Our aim is to find the strain along [100] under uniaxial stress at which TaNbP4 (Cm) has a mean nearest-neighbour distance of 2.4724 Å, within 0.0008 Å. To this end we carry out a series of PET-OMat-S calculations in UPET. In answering this, we are restricted to the settings at which a run can be made, namely -0.75, 0, +0.75 and +1.5 %.

The first run, at 0 %, gives 2.4666 Å.

So far the result is too low. Physics tells us that stretching a crystal usually moves its atoms apart, and following that hint we move to +1.5 %, where the value comes out at 2.4775 Å.

Fitting a straight line to the last two points, we expect the target at about +0.80 %, so the next run is at +0.75 %, the nearest available setting. It yields 2.4726 Å.

That falls within the tolerance, so no further runs are needed, and the search is complete after three runs.